Task: find the biaxial strain in the (100) plane at which the effective hole mass of SnO2 (rutile) reaches 1.442 mₑ, within 0.020 mₑ. We answer this with LDA calculations in GPAW 26.7.0. Before these calculations, the structures were relaxed with a different method, HSE06. Pick the setting from this list: -2.25, -1.5, -0.75 and 0 %. Other values cannot be run.

The search starts at −0.75 %, with a result of 1.397 mₑ. This falls short of the target. One point is not enough to choose a direction. At −2.25 % we get 1.627 mₑ. The results at −2.25 % and −0.75 % bracket the target. Next we run at −1.5 %, between the two. It gives 1.484 mₑ. Settings −1.5 % and −0.75 % sit next to each other. The target 1.442 mₑ falls between their results. Neither is close enough. The nearer one is −1.5 %, with 1.484 mₑ. Drawing a line between them, we reach the target at about −1.14 %.